Searching crystals of four elements for a chosen bulk modulus

Which of 13 crystals of four elements has a bulk modulus of 219.95 GPa, within 6.00 GPa? The bulk modulus is calculated with PET-OMat-S in UPET 0.3.1, one candidate at a time. The volume per atom of every candidate is known from previous calculations. Here they are.

```
candidate            volume per atom (Å³)
TiNbAl2Ru4 (P4/mmm)                 14.49
Hf2MnZnO6 (R3)                      12.19
TaV4FeO12 (Cmmm)                    10.70
ZrTi2VN4 (P2/m)                     10.11
Ta2Nb2WGe5 (R-3m)                   18.11
Mn2CdSnO6 (P-3m1)                   12.49
ScAl2GaN4 (P4/mmm)                   9.68
Hf5TiCr2N8 (I4/mmm)                 10.90
Li2ZrMoO6 (R3)                      11.00
CrAlMo4N6 (R3)                       9.59
LiAgOs2O6 (R32)                     11.00
InBSbN (P3m1)                       17.81
W4MoSi7Ge3 (Cm)                     14.16
```

In earlier results for crystals of four elements, those with a larger volume per atom mostly had a lower bulk modulus. This rule shapes which candidate comes next.

First up is ZrTi2VN4, with a result of 251.55 GPa. The result is too high. The next pick is Li2ZrMoO6, with a larger volume per atom of 11.00 Å³. It returns 103.18 GPa. Drawing a straight line through the last two results suggests a volume per atom of about 10.30 Å³. Next is TaV4FeO12, which comes nearest with 10.70 Å³. It returns 216.82 GPa. With 216.82 GPa, TaV4FeO12 is the crystal we were looking for. It took three runs to find it.